Controlling the density of Al2Ni5Pt (R-3m) with the pressure

Our aim is a density of 9.08 g/cm³ for Al2Ni5Pt (R-3m), within 0.02 g/cm³, by choosing the pressure. We find the right setting through EAM calculations done with LAMMPS. The settings open to us are limited to 0, 2, 4 and 6 GPa, so only these can be considered.

A first run at 6 GPa gives a value of 9.45 g/cm³. We know that pressure raises the density. With the current value too high, this points to 4 GPa as the next setting, and the run there gives 9.34 g/cm³.

If we draw a straight line through the last two results, it meets the target near −0.7 GPa. We therefore run at 0 GPa, the closest available setting, and obtain 9.09 g/cm³. That lies close enough to the target of 9.08 g/cm³, and the search is complete after three runs.